Calculations with PBEsol in the unnamed plane-wave code are used to identify the biaxial strain in the (001) plane that brings the birefringence of SrCl2 (fluorite) to 0.006, within 0.001. Calculations can be performed only at the following settings: -2, -1, 0, +1 and +2 %.

At +2 %, the first run produces a value of -0.005.
A result below the target at the outermost setting leaves only one direction open for the search. The calculation proceeds to +1 %, which gives -0.003.
The direction of the last step was correct, but its size was insufficient, so a run at -1 %, beyond the previous setting, follows. It gives 0.003.
A straight line through the last two runs reaches the target at about -2.0 %. The nearest available setting is -2 %, which gives 0.006.
The target is thereby reached within the tolerance, and the search closes after four runs.